# Searching among crystals that contain sulfur for a given band gap

Which of 13 crystals that contain sulfur has a band gap of 1.0 eV, to within 0.1 eV? The band gap is calculated with HSE06@PBE in GPAW 26.7.0, one candidate at a time. Before these calculations were made, each structure was relaxed using PBEsol. Each candidate's mean atomic mass is available in advance, and the values are set out below.

```
candidate      structure  mean atomic mass (u)
La3Y3TaNbS14          P1                 63.92
MgCd2S3             P3m1                 57.55
Cd4Pb4SeS7            Cm                 98.86
Na2Ag2TeS           P4mm                 70.23
Cd5PbTeSe2S3          Cm                 95.91
Li2CS3              C2/c                 20.35
Na2SnAs2S6           P-3                 46.08
Pb2SeS              Imma                131.36
Ge8Te4Se3S          C2/m                 85.03
Zn2Cd2Se3S          Fmm2                 78.07
Ge3Sn3Te3Se2S         Cm                 95.57
ZnCdHgS3            P3m1                 79.09
MgZn2S3             C222                 41.87
```

For crystals that contain sulfur, earlier results indicate that the band gap is mostly smaller where the mean atomic mass is higher. We let this steer the search. For the first candidate, Ge8Te4Se3S, we obtain a band gap of 0.4 eV. Too low, so a lower mean atomic mass is wanted. We take Na2Ag2TeS (70.23 u), which yields 1.0 eV. That matches the target of 1.0 eV, so this crystal is the one sought.